Formation energy among crystals of space group I4mm

Which of 9 crystals of space group I4mm has a formation energy of −1.4647 eV/atom, within a tolerance of 0.0800 eV/atom? To answer this, the formation energy is computed for each candidate in turn with LDA in SIESTA 5.4.2. Previous calculations have established the mean nearest-neighbour distance of each candidate, and these values are summarized in the table.

```
candidate	mean nearest-neighbour distance (Å)
BaNi2AsP	2.45
TiSnPb2O6	2.07
TaNbSe5	2.41
K4Mg4Sb3As	3.02
TaNbO5	1.89
In2AuBi2	3.11
TaNbS5	2.29
Ca4SbPO	2.55
Rb2TeBr5Cl	2.88
```

Among crystals of space group I4mm, previous calculations indicate that a larger mean nearest-neighbour distance generally accompanies a higher formation energy. The search is directed accordingly.

The first calculation concerns TaNbO5 and yields a formation energy of −2.9463 eV/atom. Since the value falls short of the target, the search turns to a crystal with a larger mean nearest-neighbour distance, namely Ca4SbPO (2.55 Å). The result is −1.9052 eV/atom. Joining the last two results by a straight line indicates a mean nearest-neighbour distance of roughly 2.83 Å for the target. The nearest remaining candidate is Rb2TeBr5Cl (2.88 Å), which gives −1.5009 eV/atom. Accordingly, this is the crystal sought, and no further candidates need to be examined.